### Setting biaxial strain in the (100) plane to obtain a target mean nearest-neighbour distance for ScGaN2 (P4/mmm)

Runs with PET-OMAD-S in UPET were made to find the biaxial strain in the (100) plane at which ScGaN2 (P4/mmm) had a mean nearest-neighbour distance of 2.1766 Å, within 0.0005 Å. Only the settings -0.5, 0, +0.5 and +1 % were available for the runs.

A first calculation was made at 0 %. The result was 2.1792 Å.

The run left the value too high. As stretching a crystal usually moves its atoms apart, the setting was moved to −0.5 %, and the result was 2.1766 Å. This met the tolerance, and no further runs were needed. In total, two runs were made.